Screening crystals that contain sulfur by maximum zone-centre phonon frequency without LO shift

The target is a maximum zone-centre phonon frequency without LO shift of 2008.8 cm⁻¹, within 10.0 cm⁻¹, among 13 crystals that contain sulfur. Each candidate's maximum zone-centre phonon frequency without LO shift is calculated in turn with PET-MAD-S 1.6 in UPET 0.3.1.

The table gives the known mean atomic mass of each candidate.

| candidate | mean atomic mass (u) |
|---|---|
| ZnAlInTe2S2 (C2) | 75.21 |
| Cu6SeS5 (P3m1) | 51.71 |
| Hg4Se3S (Cm) | 133.92 |
| CdZnS2 (P3m1) | 60.48 |
| In2TeS2 (I4/mmm) | 84.27 |
| ReWS6 (P4/mmm) | 70.30 |
| ZnCu2GeS4 (Ama2) | 49.17 |
| SnSb2Te2S2 (I-4m2) | 97.36 |
| BaCd2S3 (Cmmm) | 76.39 |
| Sc2GeS (R-3m) | 48.65 |
| CuCSN (P6_3mc) | 30.41 |
| Zn2Hg2SeS3 (P3m1) | 88.39 |
| Cd3PbS4 (R3m) | 84.08 |

The choice of candidates rests on earlier results for crystals that contain sulfur: those with a higher mean atomic mass mostly have a lower maximum zone-centre phonon frequency without LO shift.

The search begins with BaCd2S3, whose maximum zone-centre phonon frequency without LO shift is 285.7 cm⁻¹. That is too low, so the next candidate has a lower mean atomic mass: Sc2GeS, at 48.65 u. It gives 283.1 cm⁻¹. Contrary to expectation from mean atomic mass, the result for Sc2GeS lies further from the target. The search continues with another candidate. Since the value is too low, the next choice is CuCSN, whose mean atomic mass is lower at 30.41 u. The result is 2004.6 cm⁻¹. This crystal is the one being sought, so the search ends after three runs.